**Target Young's modulus within elemental crystals**

This search covers 9 elemental crystals. It seeks a Young's modulus of 138.6 GPa (tolerance 20.0 GPa) and calculates it with revTPSS in VASP for one candidate at a time.

Known volume per atom of the candidates, from earlier calculations, is listed below.

| candidate | structure | volume per atom (Å³) |
|---|---|---|
| Ta | bcc | 17.773 |
| Y | fcc | 31.716 |
| Ir | fcc | 14.073 |
| Ti | fcc | 16.927 |
| Si | diamond | 20.103 |
| Sn | diamond | 35.063 |
| Rh | fcc | 13.678 |
| Ni | fcc | 10.359 |
| La | fcc | 34.571 |

Among elemental crystals, a larger volume per atom has mostly gone with a lower Young's modulus in earlier results, and the choice follows this.

The first candidate is Rh. Its Young's modulus comes out at 447.8 GPa. Above the target. A larger volume per atom is tried with Y (31.716 Å³), which gives 61.0 GPa. To bring the value up, Si follows, whose volume per atom of 20.103 Å³ is smaller. Result: 152.6 GPa. This is the crystal that was sought, and the search ends.